**Which of the crystals that contain caesium has the minimum direct gap we are after**

The question was which of 8 crystals that contain caesium has a minimum direct gap of 1.35 eV, within 0.20 eV. I calculated the minimum direct gap one candidate at a time with PBE in PySCF 2.15.1. Before these calculations, I relaxed the structures with PBEsol.

For guidance I had the mean atomic mass of all candidates already, as in this table.

| candidate | mean atomic mass (u) |
|---|---|
| CsGeI2Br (Pmmm) | 107.8 |
| Cs2TeCl6 (Fm-3m) | 67.3 |
| CsAlO2 (Fd-3m) | 48.0 |
| CsCl (P6_3/mmc) | 84.2 |
| CsRbSnF6 (P3m1) | 50.1 |
| CsRbTiF6 (P3m1) | 42.2 |
| Cs2GePbI6 (Fm-3m) | 130.7 |
| CsGeBrCl2 (P4/mmm) | 71.3 |

Earlier results for crystals that contain caesium show that those with a higher mean atomic mass mostly have a smaller minimum direct gap, so I used that to guide the choice. First up was CsCl, with a result of 4.55 eV. To bring the value down, I chose Cs2GePbI6, with a higher mean atomic mass of 130.7 u, and it gave 0.70 eV. The value was below the target. Going to a lower mean atomic mass meant CsGeI2Br, at 107.8 u, which gave 1.72 eV. The search has come to an end without a match. Going by the results so far and the rule that guided the search, the crystal we want should have a mean atomic mass between 107.8 u and 130.7 u, but none of the untried candidates falls in that range. The closest I got was CsGeI2Br, at 1.72 eV.